## Candidates for a given bulk modulus from crystals of space group P4/mmm that contain silver

This search covers 10 crystals of space group P4/mmm that contain silver. The target is a bulk modulus of 118.21 GPa, within 9.00 GPa. PBEsol calculations in VASP are run for one candidate at a time.

Earlier calculations give the formation energy for every candidate. The following table lists them.

| candidate | formation energy (eV/atom) |
|---|---|
| Co2AgW | 0.43 |
| Cs2YAgCl6 | -1.86 |
| NiCu2Ag | 0.13 |
| Co2NiAg | 0.33 |
| Cu2AgRh | 0.11 |
| Ni4CuAgSn2 | -0.14 |
| AgIr3 | 0.21 |
| RbAg3IBrCl2 | -0.60 |
| AgRu3 | 0.36 |
| In4NiAg | -0.09 |

Earlier results indicate a rule for crystals of space group P4/mmm that contain silver. Those with a higher formation energy mostly show a higher bulk modulus. The search relies on this rule.

1. The search begins with Co2NiAg, which gives a bulk modulus of 189.93 GPa.
2. The target is lower than this result. A candidate with a lower formation energy is therefore chosen. Ni4CuAgSn2, at -0.14 eV/atom, gives 164.18 GPa.
3. The result exceeds the target. So we choose RbAg3IBrCl2, whose formation energy is lower at -0.60 eV/atom. Its result is 32.04 GPa.

The search does not find the wanted crystal. Its formation energy is expected between -0.60 eV/atom and -0.14 eV/atom, according to the results and the guiding rule. No untried candidate has a formation energy in that interval. The best result so far belongs to Ni4CuAgSn2, with 164.18 GPa. This conclusion rests on three runs in total.